### A beginner's guide to choosing among crystals that contain gallium by effective electron mass

We want to find, among 16 crystals that contain gallium, a crystal with an effective electron mass of 0.35 mₑ, allowing 0.01 mₑ either way. The effective electron mass is calculated for one candidate after another with GLLB-SC in GPAW 26.7.0. The geometry of each crystal comes from an earlier relaxation with PBEsol, a separate method. From earlier calculations, we already know the minimum direct gap of each candidate. They are listed here.

```
candidate,structure,minimum direct gap (eV)
ScAlGa2O6,R3,6.892
Al2GaInSe6,Pm,1.971
MgGa2O4,spinel,6.098
ScGaN2,P3m1,3.895
GaBP2,P-4m2,1.113
AlGaO3,P2_1,6.658
ScGaIn2N4,Cm,2.060
Ga2AsP,P3m1,1.594
Ga8SbAs6P,Pmm2,0.850
Ga2AsP,Cm,1.647
AlGa5N6,P3m1,3.573
AlGaO3,R-3,6.772
Al2GaAsP2,P3m1,2.679
GaInO3,R-3,3.846
Ga3AlN4,I-42m,3.816
Ga3AlAs4,I-42m,1.532
```

Earlier results tell us something helpful about crystals that contain gallium: those with a larger minimum direct gap mostly have a larger effective electron mass. We let this guide the search.

First up is AlGa5N6, for which we obtain 0.22 mₑ.

We are below the target, so we go to MgGa2O4, whose minimum direct gap of 6.098 eV is larger. This gives 0.35 mₑ.

We are now close enough to the target of 0.35 mₑ, and this crystal is the one we wanted.